For V2O5 (Pmmn), the goal is a band gap of 1.553 eV within 0.008 eV, and the strain along [100] under uniaxial stress that gives it is sought through r2SCAN calculations in VASP. Before these calculations, all structures were relaxed with LDA. Only the settings -1, 0, +1 and +2 % were available for the runs.

Starting at 0 %, the calculation gives 1.653 eV. This is too high, and one run does not show which way to go, so a second run is made at -1 %. It gives 1.711 eV. According to a straight line through the two latest runs, the target should be met near +1.7 %. The nearest setting, +2 %, gives 1.550 eV. With this value inside the tolerance, the search stops after three runs.

The complete set of runs, in the order in which they were made, is given in the table below.

```
strain (%)  band gap (eV)
0                   1.653
-1                  1.711
2                   1.550
```